For ZrHf3N4 (C2/m), I searched for the strain along [010] under uniaxial stress that sets its volume per atom to 11.69 Å³, within 0.02 Å³, using PET-OMat-S in UPET 0.3.1. Only the following settings could be computed: -3, -1.5, 0, +1.5 and +3 %.

My first run, at 0 %, gives 11.78 Å³.

So far the value was too high. It is well established that stretching a crystal usually gives it more volume, so the next setting to try was −3 %, and it gave 11.62 Å³.

By a straight line through the last two points, the target should lie around −1.7 %. At −1.5 %, the nearest setting, the result is 11.70 Å³.

That is close enough to the target of 11.69 Å³, so the search ends after three runs.